Choosing the share of As replaced by Sb for a target volume per atom in Al2Ga3As4P (Cm)

The task is to find the share of As replaced by Sb at which the volume per atom of Al2Ga3As4P (Cm) reaches 23.611 Å³, within 0.200 Å³. We answer this with PBE calculations in VASP. Runs can only be done at the following settings: 0, 25, 50, 75 and 100 %.

Our starting point is 75 %, with a result of 26.663 Å³.
We are above the target and do not yet know which way to go, so we also run at 100 %. That gives 28.042 Å³.
The linear estimate from the last two runs is about 20 %. At 25 %, the nearest available setting, we get 24.273 Å³.
Still short of the target, though moving the right way. At 0 %, further along, the result is 23.064 Å³.
No available setting hits the target. The settings 0 % and 25 % are neighbours, and 23.611 Å³ falls between their results without either coming close enough. The best we have is 0 %, which gives 23.064 Å³. Interpolating linearly between them, the target would be reached at about 11 %.